This search looks for the share of Ge replaced by Si that brings the lattice parameter a of BaAlGe (P-6m2) to 4.342 Å within 0.005 Å. All runs use MACE-MPA-0 in MACE. Runs are possible only at the following settings: 0, 33.3, 66.7 and 100 %.

A first run at 33.3 % comes out at 4.372 Å. As the value is above the target and the direction is not yet known, a run at 66.7 % follows. The result is 4.340 Å.

Here the result falls within the tolerance around the target 4.342 Å, and the search ends. An interpolation between the runs gives about 64.6 % for exactly 4.342 Å.